Calculations at the PBEsol level with Quantum ESPRESSO were used to find the biaxial strain in the (0001) plane for which the band gap of TiRuO3 (R3c) equals 0.224 eV to within 0.010 eV. The search is limited to the values -3, -2, -1 and 0 %, at which calculations can be performed.

The first calculation, performed at -3 %, yielded 0.170 eV. The first run was performed at an end of the range of settings and fell short of the target. The remaining candidates therefore lay on one side only, and the calculation was repeated with -1 %, giving 0.250 eV. The target is reached at about -1.6 % according to a straight line through the last two results. At -2 %, the closest available setting, 0.199 eV was found. The search ends without a suitable setting. The target of 0.224 eV lies between the results for the neighbouring settings -2 % and -1 %, but neither of them is within the tolerance. The closest result, 0.199 eV, is obtained with -2 %. Linear interpolation between the two results places the target at approximately -1.5 %.

The table below gives all of the preceding runs, arranged in the order of their execution.

```json
[
  {"strain (%)": -3, "band gap (eV)": 0.170},
  {"strain (%)": -1, "band gap (eV)": 0.250},
  {"strain (%)": -2, "band gap (eV)": 0.199}
]
```